Among 10 crystals of two elements, which one has a volume per atom of 14.4 Å³ (within 0.7 Å³)? We compute candidates singly with PBE in VASP. For each candidate, the mean atomic mass is already known:

```
candidate    structure  mean atomic mass (u)
Al2Ni      cubic Laves                    38
Al4Pt            P-6m2                    61
InSb       zinc blende                   118
Ir3Ru4           Pm-3m                   140
NaOs2            P-3m1                   134
Cd2Te             R-3m                   117
AlH5              Amm2                     5
Sc7W             P-3m1                    62
Be3Hg       Cu3Au type                    57
BP2             I4/mcm                    24
```

Earlier results on crystals of two elements guide the search. In that group, crystals whose mean atomic mass is higher mostly have a larger volume per atom.

Cd2Te comes first. Its volume per atom is 29.5 Å³.

Since the value is too high, we choose Al2Ni, with a lower mean atomic mass of 38 u, and obtain 14.6 Å³.

The result satisfies the target 14.4 Å³, so the search ends here. It takes two runs.